# Selection from crystals of space group P2_12_12_1 by formation energy

Which of 9 crystals of space group P2_12_12_1 has a formation energy of -0.70 eV/atom, within 0.03 eV/atom? We calculate the formation energy one candidate at a time with PBEsol in the unnamed code. The candidates and their volume per atom, as obtained in earlier calculations, are:

| candidate | volume per atom (Å³) |
|---|---|
| Na2PbO2 | 16.7 |
| Ba3B2As4 | 30.2 |
| Na2GeO2 | 14.8 |
| Rb2PbO2 | 24.6 |
| Ba3B2P4 | 28.2 |
| Na2SnO2 | 16.4 |
| TiVO4 | 10.3 |
| Li2PbO2 | 13.3 |
| Ba3B2N4 | 18.7 |

Prior data on crystals of space group P2_12_12_1 link a larger volume per atom with a higher formation energy in most cases. This relation directs the search. For Li2PbO2, the first candidate, the formation energy comes out as -1.50 eV/atom. The value is too low. Next comes Rb2PbO2, with a larger volume per atom of 24.6 Å³, giving -1.24 eV/atom. Too low: the next candidate needs a larger volume per atom. Ba3B2As4, at 30.2 Å³, yields -0.56 eV/atom. From a straight line through the latest two points, the target corresponds to a volume per atom of about 29.0 Å³. We calculate Ba3B2P4 (28.2 Å³), the closest match, and obtain -0.69 eV/atom. After four runs, this crystal is identified as the one sought.